## Finding the biaxial strain in the (001) plane that gives CoNiSiGe (P2_1) a chosen in-plane stress

The question here is at which biaxial strain in the (001) plane the in-plane stress of CoNiSiGe (P2_1) reaches -4.57 GPa, to within 0.40 GPa. We answer it with PET-MAD-S 1.6 calculations in UPET. The available settings are -2, -1, +1 and +2 %. Any answer therefore has to be one of these values.

We begin at +1 % and obtain 2.32 GPa. The result so far is too high. Since more stretching needs more tensile stress, the next setting should lie on the side that corrects this, so we ran -1 %, which gave -2.23 GPa. Assuming the result changes linearly through the last two runs, the target lies at about -2.0 %. Using the nearest possible setting, -2 %, we obtain -4.50 GPa. This result meets the target within the tolerance, so we stopped the search at this point.